GaCuO2 (R-3m) and share of Ga replaced by Sc: a step-by-step search for a wanted Young's modulus

Suppose we want the Young's modulus of GaCuO2 (R-3m) to be 133.41 GPa, within 3.00 GPa. At which share of Ga replaced by Sc does this happen? We find out through calculations with PET-OMAD-S, run in UPET 0.3.1. Only 0, 33.3, 66.7 and 100 % are available as settings for the runs, and any answer must be chosen from among them.

To get started, we calculate at 33.3 % and obtain 144.81 GPa.

The value is above the target. Since one run does not show the direction, we try 0 % next and get 149.48 GPa.

The last step went the wrong way, so the next run is at 66.7 %, on the other side. It gives 133.60 GPa.

The result lies within the tolerance, which means the search is finished. Reaching 133.41 GPa took three runs.

Before moving on, let us collect the runs we have just described in one table, keeping the order in which they were done.

```
share replaced (%),Young's modulus (GPa)
33.3,144.81
0,149.48
66.7,133.60
```